**Matching a desired elastic constant C44 within crystals of the Cu3Au type**

This search goes through 11 crystals of the Cu3Au type to find an elastic constant C44 of 26.49 GPa within 2.00 GPa. The calculations use rev-vdW-DF2 in CP2K, one candidate at a time. The table below gives the volume per atom of each candidate. All values come from earlier calculations.

| candidate | volume per atom (Å³) |
|---|---|
| Cu3Pt | 12.942 |
| LuIn3 | 24.011 |
| LaPb3 | 31.340 |
| TaPd3 | 15.402 |
| Ag3Pt | 16.966 |
| LuAl3 | 18.158 |
| LaSn3 | 28.984 |
| LaIn3 | 27.347 |
| Pd3Pb | 17.405 |
| LuGa3 | 18.339 |
| Al3Rh | 14.499 |

Among crystals of the Cu3Au type, a larger volume per atom mostly goes with a lower elastic constant C44. This is known from earlier results. We use it to choose the next candidate.

For Al3Rh, the first candidate, the elastic constant C44 is 39.29 GPa. Since the value is too high, LuGa3 is taken next for its larger volume per atom of 18.339 Å³. The result is 39.43 GPa. The result for LuGa3 moved away from the target, against the rule of thumb. The volume per atom is therefore not all that counts. Since the value is too high, LuIn3 is taken next for its larger volume per atom of 24.011 Å³. The result is 26.99 GPa. This crystal meets the target within the tolerance. The search is complete.